## NiIrSiGe (Pmc2_1): strain along [001] under uniaxial stress required for a given mean nearest-neighbour distance

This report covers a search for the strain along [001] under uniaxial stress that gives NiIrSiGe (Pmc2_1) a mean nearest-neighbour distance of 2.364 Å within 0.001 Å, based on PBEsol calculations in GPAW 26.7.0. Only 0, +1.2, +2.4 and +3.6 % are available as settings for the runs.

At 0 %, the first calculation yields 2.359 Å.

The result so far is too low, and stretching a crystal usually moves its atoms apart. On that basis the search continues with +1.2 %, which returns 2.363 Å. The search ends here, since the result is close enough to the target. Total: two runs.